The task is to find the thickness of a film with (010) faces at which InAgS2 (Pna2_1) has a band gap of 0.858 eV, within 0.050 eV, using PBEsol calculations in the unnamed plane-wave code. The calculations can only be run at a fixed set of settings: 4.1, 8.2, 12.3 and 16.3 Å.

At 12.3 Å, the starting point, the result is 1.004 eV.

Too high, then. To learn which way the value moves, a second calculation at 16.3 Å follows, and it yields 0.851 eV.

With that, the target of 0.858 eV is met within the tolerance after two runs.